From a set of 10 crystals of four elements, a crystal with a transverse speed of sound of 2.47 km/s, within 0.09 km/s, is to be found by successive PBEsol calculations with the unnamed code. Below, the candidates are given with the volume per atom known from earlier calculations.

```
candidate	structure	volume per atom (Å³)
ZrNb3Al2C2	P3m1	14.90
Cs3KTl4O4	P1	26.70
MgCu2GeTe4	I-42m	27.85
MgSnPbBr6	P312	31.13
Si3Ge6SnPb2	P31m	25.57
Zn4SiGeO8	I-4	11.67
La2ZnSiO6	R-3	11.12
BeAg2SnSe4	I-4	23.80
Sr2HfNbO6	P4/mmm	13.40
PdPtSiGe	Pmc2_1	15.36
```

For crystals of four elements, it is known from earlier results that the transverse speed of sound is mostly lower where the volume per atom is larger. This relation is applied when candidates are chosen. MgSnPbBr6 is calculated first and gives 1.50 km/s. The result lies below the target, and the next candidate is therefore BeAg2SnSe4, whose volume per atom is smaller at 23.80 Å³. A value of 1.80 km/s is obtained. A smaller volume per atom is sought next because the value is too low, and ZrNb3Al2C2, with a volume per atom of 14.90 Å³, gives 4.29 km/s. Since this result is too high, a crystal with a larger volume per atom is selected next: PdPtSiGe, with 15.36 Å³, which gives 2.45 km/s. The target of 2.47 km/s is thus met by this crystal, and no further candidates were examined.